For Na2Se (antifluorite), the task is to find the pressure at which the minimum optical phonon frequency equals 190.34 cm⁻¹ to within 1.00 cm⁻¹. The runs below are PBEsol calculations done in VASP 6.6.1. Keep in mind that the settings are fixed in advance. Only 0, 1, 2 and 3 GPa can be used.

The first run, at 0 GPa, gives 160.67 cm⁻¹.
The first run was made at an extreme setting, and the result was below the target. This leaves settings on one side only. We therefore try 1 GPa next and obtain 171.68 cm⁻¹.
A straight line through the last two runs reaches the target at about 2.7 GPa. The nearest available setting is 3 GPa, which gives 190.19 cm⁻¹.
That is close enough to 190.34 cm⁻¹, and no further runs are needed.

For reference, the following table collects every run from this section in the order they were made.

| pressure (GPa) | min. optical phonon at Γ (cm⁻¹) |
|---|---|
| 0 | 160.67 |
| 1 | 171.68 |
| 3 | 190.19 |